### Tuning the strain normal to the plane of AlAgTe2 (I-42d) by biaxial strain in the (110) plane

Problem: for AlAgTe2 (I-42d), which biaxial strain in the (110) plane brings the strain normal to the plane to -1.506 % within 0.200 %? Each trial is an r2SCAN+D3(BJ) calculation in the unnamed plane-wave code. Runs are possible only at -1.6, -0.8, +0.8 and +1.6 %.

Run 1, at -0.8 %, gives 0.774 %. With the value too high and given that a crystal that is stretched in a plane usually gets thinner across it, the search moves to +1.6 %. Result: -1.435 %. This lies within the tolerance, so the search ends after two runs.